This search looks for the strain along [0001] under uniaxial stress that brings the volume per atom of HfN (NiAs type) to 11.859 Å³. A deviation of up to 0.010 Å³ is accepted. All runs use PBE in VASP 6.6.1. Only the settings -1.2, 0, +1.2 and +2.4 % were available for the runs.

At 0 %, the calculation yields 11.681 Å³. The value obtained so far is too low. Since stretching a crystal usually gives it more volume, the search moves to +1.2 %. This run gives 11.771 Å³. The last two runs suggest, on a straight line, a setting of about +2.4 %. The closest available choice is +2.4 %, which gives 11.857 Å³. The tolerance is met, and the search stops after three runs.